Calculations with HSE06@PBE in GPAW 26.7.0 are used to find at which pressure the band gap of BaTe (rock salt) comes to 2.02 eV, within 0.01 eV. The crystal structures were relaxed beforehand with PBEsol. The available settings are 0, 1, 2 and 3 GPa. No other settings can be run.

First run: 0 GPa, giving 2.16 eV.
The first run was at an end of the available range, and the result came out too high. This leaves settings on one side only. The next choice is 1 GPa, which gives 2.09 eV.
A straight line through the last two runs reaches the target at about 2.0 GPa. The nearest available setting is 2 GPa. It gives 2.02 eV.
This is within the tolerance, so the search ends.